The goal is to find, among 11 crystals of 5 elements, a crystal with a transverse speed of sound of 3.81 km/s. A deviation of 0.08 km/s is accepted. The transverse speed of sound of each candidate is computed separately with SevenNet-0 in SevenNet.

The known mean atomic mass of each candidate is given in the following table.

| candidate | structure | mean atomic mass (u) |
|---|---|---|
| Mg3ScAl3In2O12 | Cm | 29.5 |
| Sr4TaNbAl2O12 | I4/mmm | 43.5 |
| Ba2CaNb4PbO12 | I4/mmm | 54.3 |
| Y3ScZrHfO10 | Cm | 46.3 |
| ScAlGaInS6 | Cm | 44.9 |
| Cd3Pb3Te3SeS2 | Cm | 123.7 |
| BaSrCuWO6 | I-4 | 56.8 |
| BaCaScNbO6 | R3 | 41.1 |
| Li2Al2SiGe3O12 | P1 | 25.3 |
| La3Y3TaNbO14 | P1 | 53.7 |
| Li2Pd4BiAsO8 | P4mm | 53.2 |

The choice of candidates follows a trend seen in earlier results for crystals of 5 elements. In these, a higher mean atomic mass usually comes with a lower transverse speed of sound. Candidate one is ScAlGaInS6. Its calculated transverse speed of sound is 2.42 km/s. This is too low. A crystal with a lower mean atomic mass is next: Li2Al2SiGe3O12, with 25.3 u. It gives 3.75 km/s. This crystal meets the requirement. The search ends after two runs.